Target: a strain normal to the plane of 1.16 % ± 0.10 % for AlCu (P4/mmm). Setting varied: biaxial strain in the (110) plane. Method: r2SCAN, run in the unnamed code. The accessible settings are limited to -2, -1, +1 and +2 %.

At -1 % the first run gives 0.53 %. The result so far is too low. As a crystal that is stretched in a plane usually gets thinner across it, the search moves to -2 %, which yields 1.11 %. The result is close enough to 1.16 %, and the search is complete after two runs.